## A crystal with a set effective hole mass among crystals of space group I4_1/amd

Which of 12 crystals of space group I4_1/amd has an effective hole mass of 1.104 mₑ, within 0.090 mₑ? The effective hole mass is calculated for one candidate at a time, with PBEsol in VASP 6.6.1. Known band gaps from earlier calculations, listed by candidate:

```
candidate	band gap (eV)
ScAlN2	0.84
AuCl	1.44
LiScSe2	0.75
BaLi4P2	1.14
ThSiO4	5.03
BaLi2O2	2.76
HfTiS4	1.10
HfSiO4	5.32
PaYO4	2.98
SrCu2O2	1.76
CaCu2O2	1.37
MgMoO4	3.68
```

Among crystals of space group I4_1/amd, a larger band gap mostly goes with a larger effective hole mass. This is known from earlier results. The search uses it to pick candidates.

ThSiO4 is calculated first. It gives 1.242 mₑ. The result is above the target. MgMoO4 has a smaller band gap (3.68 eV) and is tried next. It gives 3.774 mₑ. Unexpected: MgMoO4 ends up further from the target. The band gap is not the whole story. The search continues. Since the value is above the target, a candidate with a smaller band gap follows: LiScSe2, at 0.75 eV. Result: 0.352 mₑ. A straight line through the last two results puts the target at a band gap of about 1.39 eV. CaCu2O2 comes nearest among those left, at 1.37 eV. It gives 0.531 mₑ. Linear estimate from the last two results: band gap of about 3.35 eV. Nearest remaining candidate: PaYO4, 2.98 eV. Result: 1.100 mₑ. This is the crystal the search was for. The search ends.